## Finding a target shear modulus among crystals of space group R-3m

Among 12 crystals of space group R-3m, I searched for a shear modulus of 23.0 GPa within 0.6 GPa, running rev-vdW-DF2 in VASP for one candidate at a time. The formation energy of each candidate is known from earlier calculations:

| candidate | formation energy (eV/atom) |
|---|---|
| As4Se3 | −0.0858 |
| SnPbCl4 | −1.1948 |
| La2GeCl2 | −1.8136 |
| NiCl2 | −0.7609 |
| MgCl2 | −2.0668 |
| La2GeI2 | −1.4890 |
| AlSiSe | −0.5101 |
| SnPbBr4 | −1.0724 |
| SnPbI4 | −0.8819 |
| MgGa2Se4 | −0.7718 |
| NiBr2 | −0.6019 |
| La2GeBr2 | −1.6827 |

For crystals of space group R-3m, previous results show a trend: higher formation energy, mostly higher shear modulus. The choice of candidates follows it.

MgGa2Se4 first: 18.4 GPa. Since the value is too low, a higher formation energy is needed. AlSiSe, with −0.5101 eV/atom, gives 22.9 GPa. This crystal meets the target within the tolerance. Total: two runs.